## Biaxial strain in the (001) plane required for a target band gap in Ge2SiN4 (P2_1/m)

The question considered is which biaxial strain in the (001) plane brings the band gap of Ge2SiN4 (P2_1/m) to 4.20 eV, with a tolerance of 0.02 eV. It is answered by HSE06@PBE calculations in GPAW. Before the present calculations, each structure was relaxed with LDA. The search is restricted to the computed settings, namely 0, +0.8, +1.6 and +2.4 %.

The first run, at 0 %, gives 4.62 eV. A value that is too high at the outermost setting leaves only one direction open. This was the outcome of the first run, and the search continued with +0.8 %, which gave 4.51 eV. From the last two points, a linear estimate puts the target at roughly +3.05 %. The nearest setting is +2.4 %, where the result is 4.21 eV. This value lies within the tolerance of the target, and the search stops after three runs.